The aim of this search is the strain along [001] under uniaxial stress that brings the mean nearest-neighbour distance of HfO2 (P4_2/nmc) to 2.056 Å within 0.001 Å. All runs use PBE in VASP 6.6.1. Runs are possible only at -2, -1, 0, +1 and +2 %, so the answer has to come from these settings.

My first calculation was at +1 %. The result is 2.060 Å. The result lies above the target. To find out which way to go, I added a run at 0 %, with a result of 2.063 Å.

From a straight line through the two most recent points, the target should be near +2.3 %. Running at +2 %, the closest available setting, gives 2.056 Å. With that, the target of 2.056 Å is met within the tolerance, after three runs in total.